A screen of films with (010) faces by minimum direct gap

Here the question is which of 11 films with (010) faces gives a minimum direct gap of 1.0 eV. A deviation of 0.1 eV is allowed. The minimum direct gap is calculated candidate by candidate, using LDA in CP2K. We start from known values. Earlier calculations give the mean nearest-neighbour distance of all candidates, listed here.

| candidate | crystal structure | film | mean nearest-neighbour distance (Å) |
|---|---|---|---|
| SnSiO4(010) | Cmmm | 16.1 Å | 1.8279 |
| Al2In2BAs5(010) | Cm | 4.0 Å | 2.2696 |
| Ge3TeSeS(010) | Cm | 7.9 Å | 2.5174 |
| Sc2GeTe3Se(010) | Imm2 | 8.7 Å | 2.6684 |
| K3Se2Cl3O7(010) | – | 8 Å, Se at the surface | 1.8193 |
| YSc2N3(010) | Immm | 4.6 Å | 2.1331 |
| Al2GaN3(010) | – | 14 Å, Al at the surface | 1.8598 |
| Ga3As2P(010) | Imm2 | 17.8 Å | 2.3683 |
| SnPb4Se5(010) | R-3m | 4.3 Å | 2.7554 |
| AlB2N3(010) | Cm | 4.0 Å | 1.5299 |
| CdAs(010) | Pbca | 7.8 Å | 2.5376 |

Earlier results cover films with (010) faces. In them, the minimum direct gap is mostly smaller where the mean nearest-neighbour distance is larger. This helps decide which candidate to try.

Start with Al2In2BAs5(010). The calculation gives 1.6 eV. This lies above the target. A larger mean nearest-neighbour distance should help. CdAs(010) is taken next, with a mean nearest-neighbour distance of 2.5376 Å. The result is 0.7 eV. The last two results define a straight line. That line meets the target at a mean nearest-neighbour distance near 2.4483 Å. So Ge3TeSeS(010) is next, at 2.5174 Å. It yields 0.9 eV. That is close enough to 1.0 eV. So this crystal is the answer. It took three runs.